### Selection of a crystal with a target band gap from crystals that contain aluminium

Calculations with HSE06 in VASP 6.6.1 were performed for one candidate at a time, in order to identify among 11 crystals that contain aluminium one whose band gap is 1.83 eV, within 0.06 eV. The crystal structures had previously been relaxed with PBE.

The mean atomic mass of each candidate is already known and is listed below.

| candidate | structure | mean atomic mass (u) |
|---|---|---|
| InAlN2 | R3m | 42 |
| Al2InBN4 | Pm | 29 |
| Al2SbAs | Pca2_1 | 63 |
| AlIn3As4 | P-43m | 84 |
| Al2SbAs | Pmc2_1 | 63 |
| Al2Ga2Sb3As | R3m | 79 |
| AlGaIn4As6 | C222 | 84 |
| AlGaInSb3 | P3m1 | 96 |
| Li2Al2Se3S | Pm | 42 |
| GaAlAs2 | F-43m | 62 |
| Al3Ga2Sb5 | I-4m2 | 83 |

The selection was guided by earlier results for crystals that contain aluminium, in which a higher mean atomic mass is mostly accompanied by a smaller band gap. A value of 0.58 eV was obtained for the first candidate, AlGaIn4As6. This result is too low, so a candidate with a lower mean atomic mass was taken next: GaAlAs2, with a mean atomic mass of 62 u. It gave 1.50 eV. A crystal with a lower mean atomic mass was needed after this low value, and InAlN2, at 42 u, was calculated, giving 1.82 eV. This crystal is thus the one that was looked for, and no further candidates were calculated.